Determination of the biaxial strain in the (10-10) plane required for a target strain normal to the plane in AlN (P6_3/mmc)

The strain normal to the plane of AlN (P6_3/mmc) was calculated with VASP 6.6.1 at the PBE level for several values of the biaxial strain in the (10-10) plane, until a value of −1.4 % was reached within 0.1 %. The available settings are restricted to -1.5, -0.75, +0.75 and +1.5 %.

A first run at −0.75 % gave 0.7 %. The value obtained so far was too high. Since a crystal that is stretched in a plane usually gets thinner across it, the search moved to +0.75 %, which gave −0.7 %.

Linear estimation from the last two runs gives approximately +1.50 %. The calculation was therefore performed at +1.5 %, the nearest setting available, and gave −1.3 %. The target of −1.4 % is thus met within the tolerance, and the search was concluded after three runs.